At which volume per atom does the pressure of C (Pm-3m) reach 17.6 GPa, within 3.0 GPa? We answer this with calculations using LDA in VASP. Runs are available at 4.962, 5.095, 5.205 and 5.732 Å³ and at no other settings.

A first calculation at 4.962 Å³ yields 31.1 GPa. The result is too high, and a smaller volume means a higher pressure. Following that, we choose 5.205 Å³ for the next run and obtain 11.7 GPa.

A linear estimate from the last two runs points to about 5.13 Å³. The nearest setting available is 5.095 Å³, and there the result is 19.4 GPa. This is within the tolerance of the target, so the search ends here after three runs.